## Searching crystals of space group P2_1/m for a target maximum zone-centre phonon frequency without LO shift

The target is a maximum zone-centre phonon frequency without LO shift of 264 cm⁻¹, within 5 cm⁻¹. There are 10 crystals of space group P2_1/m to choose from. Candidates are calculated one by one, using MACE-MPA-0 in MACE.

For each candidate, the mean atomic mass is known in advance. It is shown below.

| candidate | mean atomic mass (u) |
|---|---|
| SiSn2Pb | 118 |
| Hf2TiMoSi2 | 93 |
| ZrHfPtP | 124 |
| CoPtSiGe | 89 |
| CuAg | 86 |
| Nb2NiPtSi2 | 83 |
| Hf2NiPtSi2 | 111 |
| LaBO3 | 40 |
| Ti2NiPtSi2 | 68 |
| Zr2NiPtSi2 | 82 |

The choice is guided by earlier results. In crystals of space group P2_1/m, the mean atomic mass and the maximum zone-centre phonon frequency without LO shift mostly move in opposite directions. A higher mean atomic mass points to a lower maximum zone-centre phonon frequency without LO shift.

The first calculation is for Zr2NiPtSi2. It gives a maximum zone-centre phonon frequency without LO shift of 352 cm⁻¹.

The value is too high. The next crystal, CoPtSiGe, has a higher mean atomic mass: 89 u. It gives 345 cm⁻¹.

That is too high. So the next crystal should have a higher mean atomic mass. The choice is Hf2NiPtSi2, with a mean atomic mass of 111 u. It gives 353 cm⁻¹.

The result for Hf2NiPtSi2 moved away from the target. This goes against the rule of thumb. So the mean atomic mass is not all that counts. The search goes on. Since the value was above the target, the search moved to a higher mean atomic mass with SiSn2Pb, at 118 u, which gave 265 cm⁻¹.

SiSn2Pb reaches 265 cm⁻¹, close enough to 264 cm⁻¹. It took four runs to find it.